## The mean nearest-neighbour distance of WN (WC type) as a function of shear strain between [0001] and [1-100]

For WN (WC type), we seek the shear strain between [0001] and [1-100] that brings the mean nearest-neighbour distance to 2.15 Å, allowing a deviation of 0.01 Å. The values come from unnamed-code calculations with r2SCAN. Calculations are available at 0, +2.25, +4.5 and +6.75 % and at no other settings.

A first calculation is made at 0 % and returns 2.19 Å. Too high a value from the first run, made at the end of the available range, leaves only one direction open. The next run therefore uses +2.25 % and gives 2.17 Å. Drawing a straight line through the two latest points, one expects the target at roughly +4.5 %. At +4.5 %, the nearest setting available, the calculation gives 2.15 Å. The target of 2.15 Å is thereby met within the tolerance, after three runs in all.